# Locating a target minimum direct gap within crystals of space group Imm2

This search determines which of 12 crystals of space group Imm2 reaches a minimum direct gap of 0.761 eV within 0.100 eV. The minimum direct gap is obtained with PBEsol in CP2K 2026.2, for one candidate per run.

For each candidate, the formation energy from earlier calculations is as follows.

| candidate | formation energy (eV/atom) |
|---|---|
| Cd3Te2Se | -0.41 |
| Ga2B3PN4 | -0.52 |
| ZrSi2GeO8 | -2.51 |
| SrCaZr2O6 | -3.37 |
| K4HfCO6 | -2.07 |
| WMo2TeO12 | -1.57 |
| SrCaTi2O6 | -3.26 |
| TiSi2GeO8 | -2.51 |
| Al2B3PN4 | -0.89 |
| Si2GeSnO8 | -2.06 |
| LaYAl2O6 | -3.35 |
| Zn5TeSe2S2 | -0.66 |

Earlier results for crystals of space group Imm2 show that those with a higher formation energy mostly have a smaller minimum direct gap. This guides the choice of candidates.

Candidate 1: SrCaTi2O6. Calculated minimum direct gap: 2.198 eV. The value is too high. WMo2TeO12, with its higher formation energy of -1.57 eV/atom, is calculated next and yields 0.384 eV. From a linear estimate, the target corresponds to a formation energy near -1.92 eV/atom. Si2GeSnO8, with -2.06 eV/atom, is the nearest remaining choice and gives 2.101 eV. Search terminated without result. From the results so far and the search rule, the sought crystal should have a formation energy between -2.06 eV/atom and -1.57 eV/atom. None of the untried candidates falls in this interval. Closest value obtained: 0.384 eV, for WMo2TeO12.